To find which of 12 crystals that contain oxygen has a density of 2.887 g/cm³ within 0.200 g/cm³, candidates are calculated one at a time with PBEsol in the unnamed code.

Below, each candidate is listed with its mean atomic mass, which is known beforehand.

\begin{tabular}{lrr}
\hline
candidate & structure & mean atomic mass (u) \\
\hline
In2CdSnO6 & P-6m2 & 55.68 \\
Rb2Ag2SiGeO6 & C2 & 48.62 \\
Si2CO6 & C222 & 18.24 \\
ScGaCu2O4 & P-3m1 & 38.22 \\
Fe4TeSO12 & Cmmm & 31.95 \\
TaVO4 & Cmmm & 49.31 \\
Mg2BiSb3O12 & Cmm2 & 45.27 \\
MgSnO3 & Cmcm & 38.20 \\
Si2GeO6 & C222 & 24.98 \\
ScTaPb2O6 & I4/m & 73.63 \\
WO3 & R-3c & 57.96 \\
MoO3 & Cmcm & 35.99 \\
\hline
\end{tabular}

Among crystals that contain oxygen, a higher mean atomic mass has mostly gone with a higher density in earlier results, and the search uses this as a guide. The first candidate is In2CdSnO6, with a density of 6.734 g/cm³. Since the value is too high, the search turns to a lower mean atomic mass, choosing Fe4TeSO12 (31.95 u). It gives 5.660 g/cm³. The result is above the target. The next candidate, Si2CO6, has a lower mean atomic mass of 18.24 u and gives 2.611 g/cm³. By a linear estimate from the last two results, the target lies near a mean atomic mass of 19.48 u. The closest remaining candidate is Si2GeO6 (24.98 u), which gives 2.836 g/cm³. This crystal is the one that was looked for, so the search ends after four runs.